**Strain along [110] under uniaxial stress and the isotopically pure lattice thermal conductivity at 300 K of BAs (zinc blende)**

PBEsol calculations in GPAW locate the strain along [110] under uniaxial stress that gives BAs (zinc blende) an isotopically pure lattice thermal conductivity at 300 K of 1371.1 W/(m K), within 0.2 W/(m K). The available runs cover -2.25, -1.5, -0.75 and 0 % and no settings in between.

A first calculation at -2.25 % returns 1364.2 W/(m K). Because the first run sits at an end of the range and falls short, the search continues on the one remaining side. Setting -1.5 % follows and yields 1371.2 W/(m K). The run at -1.5 % returns 1371.2 W/(m K), which meets the target of 1371.1 W/(m K). We stop after two runs.